### The pressure that gives In2TeSe (P4/mmm) a chosen density

At what pressure does the density of In2TeSe (P4/mmm) come to 7.4 g/cm³, within a tolerance of 0.1 g/cm³? Calculations with r2SCAN in GPAW 26.7.0 are used to find out. For this question the available runs cover 0, 1.5, 3 and 6 GPa only.

The opening run is made at 1.5 GPa and comes out at 7.2 g/cm³. Given that pressure raises the density, a result that is too low calls for a move toward 3 GPa. The run there gives 7.4 g/cm³. This result lies within the tolerance, and the search ends.